The search ran over 10 barium vacancies, looking for a defect formation energy of 8.7 eV within 0.3 eV. Candidates were calculated one after another with PBEsol in Quantum ESPRESSO.

The table below gave the outward shift of the neighbours for every candidate, taken from earlier calculations.

```
candidate   crystal structure                        defect  mean outward shift of neighbours (Å)
BaPtSi3                  I4mm  Ba vacancy, cell of 24 atoms                                 -0.08
BaRh2As2               I4/mmm  Ba vacancy, cell of 24 atoms                                 -0.02
BaAlBO3F2               P-62c  Ba vacancy, cell of 47 atoms                                  0.12
BaSrZrNbO6              F-43m  Ba vacancy, cell of 39 atoms                                  0.07
BaSnO3       cubic perovskite  Ba vacancy, cell of 34 atoms                                  0.12
Ba2ZnGe2O7            P-42_1m  Ba vacancy, cell of 23 atoms                                  0.22
Ba2ZrHfO6              P4/mmm  Ba vacancy, cell of 29 atoms                                  0.09
Ba                        bcc  Ba vacancy, cell of 31 atoms                                 -0.16
BaZrO3       cubic perovskite  Ba vacancy, cell of 34 atoms                                  0.13
BaSi2                  P6/mmm  Ba vacancy, cell of 35 atoms                                  0.01
```

The choice was guided by earlier results for barium vacancies, where those with a larger outward shift of the neighbours mostly also had a higher defect formation energy.

The first candidate was the Ba vacancy in Ba, and its defect formation energy came out as 1.2 eV. To bring the value up, the next pick had a larger outward shift of the neighbours. It was the Ba vacancy in BaSrZrNbO6, whose outward shift of the neighbours was 0.07 Å, and the result was 2.6 eV. That was too low, so the next crystal had a larger outward shift of the neighbours. It was the Ba vacancy in Ba2ZnGe2O7, with 0.22 Å, and it gave 10.0 eV. To bring the value down, the next pick had a smaller outward shift of the neighbours. It was the Ba vacancy in BaZrO3, whose outward shift of the neighbours was 0.13 Å, and the result was 8.7 eV. That result met the target, and we were done after four runs.